A chosen transverse speed of sound sought among crystals that contain oxygen

A crystal with a transverse speed of sound of 2.697 km/s, within 0.080 km/s, was sought among 8 crystals that contain oxygen. The transverse speed of sound was calculated for one candidate after another with MACE-MPA-0 in MACE.

For each candidate the volume per atom was known beforehand from earlier calculations, as shown in the following table.

| candidate | structure | volume per atom (Å³) |
|---|---|---|
| LiRhO2 | R-3m | 9.78 |
| In2GeSnO7 | Cm | 14.33 |
| Sr2TiNbO6 | P4/mmm | 12.99 |
| Al2SnO5 | Cmcm | 11.28 |
| ZnCdO2 | Cmmm | 15.33 |
| Cs3NbO8 | I-42m | 20.00 |
| In5CuO8 | F-43m | 13.86 |
| Rb2Y2S3O | Pm | 25.66 |

Earlier results for crystals that contain oxygen show that those with a larger volume per atom mostly have a lower transverse speed of sound, and this was used to guide the choice of candidates. For Rb2Y2S3O, the first candidate, the transverse speed of sound came out as 2.527 km/s. Too low a result was obtained, and the next candidate, Cs3NbO8, was picked for its smaller volume per atom of 20.00 Å³. Its result is 1.698 km/s. The rule of thumb did not hold for Cs3NbO8: its result lies further from the target. So more than the volume per atom counts, and further candidates were calculated. To bring the result up, In2GeSnO7 was taken next, as its volume per atom of 14.33 Å³ is smaller. It gave 2.708 km/s. The tolerance is met, so this is the crystal that was being looked for.